## Choosing the biaxial strain in the (0001) plane for a desired minimum direct gap in TiSi7C8 (P3m1)

This section determines the biaxial strain in the (0001) plane for which TiSi7C8 (P3m1) attains a minimum direct gap of 1.376 eV, to within 0.006 eV, using PBEsol calculations in VASP 6.6.1. Before these calculations, the structures were relaxed with a different method, LDA. The calculations are possible at the settings -4.5, -3, -1.5 and 0 % and at no others.

At 0 %, the first run gives a value of 1.469 eV. The search began at one of the two extreme settings, and the value obtained there was too high. This leaves only the settings on a single side as options, and −1.5 % was run next. It gave 1.419 eV. The last two runs define a straight line that crosses the target at about −2.8 %. Of the available settings, −3 % is closest, and it yields 1.377 eV. This is close enough to the target to end the search, which took three runs in total.

All runs described in this section appear in the following table, listed in the sequence in which they were made.

| strain (%) | minimum direct gap (eV) |
|---|---|
| 0 | 1.469 |
| −1.5 | 1.419 |
| −3 | 1.377 |